Goal: find the biaxial strain in the (0001) plane at which MgZn3S4 (P3m1) has a volume per atom of 20.304 Å³ (±0.040 Å³). All runs used PBEsol in GPAW 26.7.0. Runs are only available at 0, +1, +2 and +3 %.

A first run at 0 % gives 20.026 Å³.

Stretching a crystal usually gives it more volume. With the current value too low, that points to +1 %, and the run there gives 20.289 Å³. This is within the tolerance, and the search is done.